Which of the 10 crystals that contain tungsten has a minimum direct gap of 1.523 eV, within 0.020 eV? We calculate the minimum direct gap of one candidate after another with PBE+D3(BJ) in the unnamed plane-wave code.

We begin from the formation energies obtained in earlier calculations, shown for each candidate in the table that follows.

| candidate | formation energy (eV/atom) |
|---|---|
| W2Te3Se (P-3m1) | -0.17 |
| W2Se3S (P-3m1) | -0.65 |
| W2Mo2SeS7 (Cm) | -0.95 |
| W3MoSe8 (P-6m2) | -0.59 |
| W2TeSe3 (P3m1) | -0.42 |
| WTeS (P6_3mc) | -0.46 |
| W2Se3S (P3m1) | -0.64 |
| W3MoSe6S2 (P3m1) | -0.68 |
| W3MoS8 (Imm2) | -0.98 |
| W4S3O5 (Cm) | -1.49 |

Earlier results for crystals that contain tungsten show that those with a higher formation energy mostly have a smaller minimum direct gap, and we use this to guide the choice of the next candidate.

We start with WTeS and obtain a minimum direct gap of 1.472 eV. Since the result is below the target, we turn to a crystal with a lower formation energy, namely W3MoSe8 (-0.59 eV/atom). It gives 1.290 eV. With W3MoSe8, the value moved away from the target instead of towards it, which shows that the formation energy is not the only factor. We continue the search. Since the result is below the target, we turn to a crystal with a lower formation energy, namely W2Mo2SeS7 (-0.95 eV/atom). It gives 1.482 eV. Taking the last two results as points on a straight line places the target at a formation energy near -1.03 eV/atom. With -0.98 eV/atom, W3MoS8 is the nearest remaining candidate. It gives 1.519 eV. This is the crystal we were looking for, so the search ends here after four runs.